Among 13 crystals that contain barium, we look for a band gap of 2.937 eV within 0.100 eV, calculating one candidate after another with PBEsol in Quantum ESPRESSO. For each candidate, the formation energy is known from earlier calculations and is shown below.

```
candidate            structure  formation energy (eV/atom)
CsBaH3        cubic perovskite                     -0.3094
Ba3SrCu4O8                  Cm                     -1.7227
BaO2                      Cmmm                     -1.8371
BaZr2PbO6                 Pmm2                     -2.9689
Ba3CdF8                     Pm                     -3.4523
Ba2HN                     R-3m                     -0.5897
BaSrNbAlO6               F-43m                     -3.0813
BaCaMg4As4                P2/m                     -0.9310
BaSrFeH6                 F-43m                     -0.5541
Ba2ZrTiO6                Fm-3m                     -3.2979
Ba2Zr2Ti3O12               R-3                     -3.1976
Ba2CaPbO                P4/mmm                     -1.4446
BaFe4Sb12                 Im-3                     -0.2303
```

In earlier results for crystals that contain barium, the formation energy and the band gap mostly moved in opposite directions, with a higher formation energy matching a smaller band gap. This informs which candidate comes next. First, BaSrFeH6: the result is 1.063 eV. The value is short of the target, so we pick BaO2, whose formation energy is lower at -1.8371 eV/atom. The calculation gives 1.968 eV. A linear estimate from the last two results gives a formation energy of about -3.2108 eV/atom. The closest remaining candidate is Ba2Zr2Ti3O12, at -3.1976 eV/atom, which yields 2.961 eV. The result is close enough to 2.937 eV, and this crystal completes the search.